The target was a surface energy of 1.36 J/m², with a tolerance of 0.07 J/m², and the candidates were 12 films with (10-10) faces. Each run used PBE in GPAW and covered a single candidate.

Each candidate's mean nearest-neighbour distance had been calculated earlier. The values were as follows.

| candidate | crystal structure | film | mean nearest-neighbour distance (Å) |
|---|---|---|---|
| KAlMo2O8(10-10) | P-3m1 | 4.9 Å | 1.804 |
| NaSrP(10-10) | P-62m | 13.3 Å | 2.954 |
| MnFeTe2(10-10) | P-3m1 | 7.2 Å | 2.569 |
| TlSe(10-10) | P6_3/mmc | 17.9 Å | 2.937 |
| Li5Bi(10-10) | R32 | 4.5 Å | 2.776 |
| Fe2Ni(10-10) | P-3m1 | 10.5 Å | 2.400 |
| LiI(10-10) | wurtzite | 7.9 Å | 2.691 |
| Li3Bi(10-10) | P6_3/mmc | 8.3 Å | 2.658 |
| GaAg2(10-10) | P-62m | 13.6 Å | 2.743 |
| Sn2PbS3(10-10) | P-3m1 | 3.6 Å | 2.570 |
| ZnSe(10-10) | wurtzite | 3.5 Å | 2.402 |
| AlIn5N6(10-10) | P31m | 5.3 Å | 2.030 |

Earlier data on films with (10-10) faces showed a larger mean nearest-neighbour distance mostly paired with a lower surface energy. The next candidate was chosen with this in mind. The search started with LiI(10-10). Its surface energy was 0.11 J/m². The last value fell short of the target, so AlIn5N6(10-10), with its smaller mean nearest-neighbour distance of 2.030 Å, was calculated next, giving 1.39 J/m². This crystal fell within the tolerance, so the search was complete after two runs.